The aim is to find which of 11 oxygen vacancies has a defect formation energy of 3.2 eV, within 0.2 eV. The defect formation energy is calculated for one candidate at a time with rev-vdW-DF2 in VASP. Earlier calculations give the following values of maximum shift of a host atom for the candidates.

| candidate | crystal structure | defect | max. shift of a host atom (Å) |
|---|---|---|---|
| CdSn5O6 | P4mm | O vacancy (site 1 of 3), cell of 23 atoms | 0.17 |
| NiH2O2 | P-3m1 | O vacancy, cell of 44 atoms | 1.05 |
| WMoO4 | P-6m2 | O vacancy (next to 3 Mo), +2% biaxial strain in the (0001) plane, cell of 23 atoms | 0.06 |
| Hg2SO4 | P2/c | O vacancy (site 1 of 2), cell of 27 atoms | 1.19 |
| MgSn3O4 | I4mm | O vacancy, cell of 31 atoms | 0.17 |
| AgNO2 | Imm2 | O vacancy, cell of 31 atoms | 0.70 |
| AlHO2 | Cmc2_1 | O vacancy (4-fold site), cell of 31 atoms | 0.05 |
| Al2CdSnO6 | P-3m1 | O vacancy (next to 3 Al), cell of 29 atoms | 0.44 |
| As3H5O10 | P-1 | O vacancy (site 2 of 5), cell of 35 atoms | 0.96 |
| SiGeO4 | P-4m2 | O vacancy (next to 2 Ge), cell of 23 atoms | 0.17 |
| BiClO | P4/nmm | O vacancy, cell of 23 atoms | 0.27 |

The choice was guided by a trend found in earlier results for oxygen vacancies: where the maximum shift of a host atom is larger, the defect formation energy is mostly lower.

1. Starting with the O vacancy in CdSn5O6, the calculated value is 3.9 eV.
2. Since the result is too high, the O vacancy in Al2CdSnO6 is chosen next for its larger maximum shift of a host atom of 0.44 Å. Its calculated value is 6.4 eV.
3. For the O vacancy in Al2CdSnO6, the value departs from the target against the expected trend. This shows that other factors besides the maximum shift of a host atom play a part. The search continues. Since the result is too high, the O vacancy in NiH2O2 is chosen next for its larger maximum shift of a host atom of 1.05 Å. Its calculated value is 3.3 eV.

Its value lies within the tolerance, and it is thus the crystal sought.